The share of Na replaced by K at which the lattice parameter a of Na3Sb (P6_3/mmc) reaches 6.082 Å, within 0.020 Å, was determined by calculations with r2SCAN in VASP 6.6.1. The settings at which runs are possible are limited to 0, 16.7, 66.7, 83.3 and 100 %.

A value of 5.394 Å was obtained from the first run, at 16.7 %. Too low a value was obtained, and one run does not show which way to go. A second run at 0 % gave 5.319 Å. Going in the other direction, a run at 83.3 % was made, giving 6.026 Å. Going further in the same direction, a run at 100 % was made, giving 6.076 Å. This lies within the tolerance, and the search was stopped after four runs.